### The bulk modulus across crystals of space group P6_3/mmc and the search for a desired value

Among 12 crystals of space group P6_3/mmc, we seek one whose bulk modulus is 52.11 GPa within 2.00 GPa, calculating candidates one by one with rVV10 in the unnamed code.

For each candidate the mean nearest-neighbour distance has been computed before, and the results are set out here.

\begin{tabular}{lr}
\hline
candidate & mean nearest-neighbour distance (Å) \\
\hline
WS2 & 2.4401 \\
TaSe2 & 2.6346 \\
MoTe2 & 2.7651 \\
BP & 1.8582 \\
WSe2 & 2.5735 \\
WO2 & 2.0661 \\
NbS2 & 2.5045 \\
ZrTe2 & 2.9555 \\
WTe2 & 2.7683 \\
B3PN2 & 1.6189 \\
B3AsN2 & 1.6771 \\
NbSe2 & 2.6392 \\
\hline
\end{tabular}

Earlier results for crystals of space group P6_3/mmc show that those with a larger mean nearest-neighbour distance mostly have a lower bulk modulus, and this guides the choice of candidate.

We begin with NbSe2, which gives 45.69 GPa.

The value lies below the target, and NbS2, whose mean nearest-neighbour distance of 2.5045 Å is smaller, is tried next. The result is 51.52 GPa.

As the value lies within the tolerance of the target, this crystal is the one sought, found after two runs.